Screening crystals of space group Pmna by mean nearest-neighbour distance

For 11 crystals of space group Pmna, a mean nearest-neighbour distance of 2.00 Å is sought, within 0.02 Å. One candidate at a time is calculated, using MACE-MPA-0 in MACE 0.3.16.

The table below gives the known mean atomic mass of every candidate.

```
candidate  mean atomic mass (u)
TaPb2BiO6                  90.0
Al5CuO8                    23.3
CuPtO2                     72.7
ZnPdO2                     50.9
CdPdO2                     62.7
Sr2ZrHfO6                  54.1
LiAl5O8                    19.3
In3Ru2Pb                  125.6
Sr2HfSnO6                  56.8
TaFePb2O6                  74.7
SiGe                       50.4
```

Earlier results are available for crystals of space group Pmna. They show that those with a higher mean atomic mass mostly have a larger mean nearest-neighbour distance, and the candidates are chosen accordingly.

The first candidate is TaPb2BiO6. Its mean nearest-neighbour distance comes out as 2.18 Å. The value is too high. The next candidate, CuPtO2, has a lower mean atomic mass (72.7 u). For it, 2.00 Å is obtained. With this crystal, the search is complete after two runs.